We determine the biaxial strain in the (0001) plane at which YCuO2 (R-3m) attains a minimum direct gap of 2.59 eV to within 0.01 eV, using PBEsol in FLEUR. Runs can be carried out only at 0, +0.8, +1.6 and +2.4 %, with no intermediate settings.

At +0.8 %, the initial calculation yields 2.63 eV.
With the result above the target and only one point available, a run at +1.6 % tests the direction. It returns 2.59 eV.
The search is complete after two runs, since this value matches the target within the tolerance.